This search seeks the biaxial strain in the (0001) plane for which the band gap of Na3ICl2 (P-3m1) equals 3.90 eV within 0.01 eV. All runs are HSE06@PBE calculations in GPAW 26.7.0. Before these calculations, the structures were relaxed with PBE. Only the settings 0, +0.8, +1.6 and +2.4 % are available for calculation.

Run 1 is at 0 % and gives 3.84 eV. A value that is too low at the end of the range leaves only one direction open. This was the case for the first run. The next run used +1.6 %. The calculation gave 3.94 eV.

A linear estimate gives about +0.96 %. The nearest setting that can be used is +0.8 %. It gives 3.90 eV. The deviation from 3.90 eV is within the tolerance. In total, the search took three runs.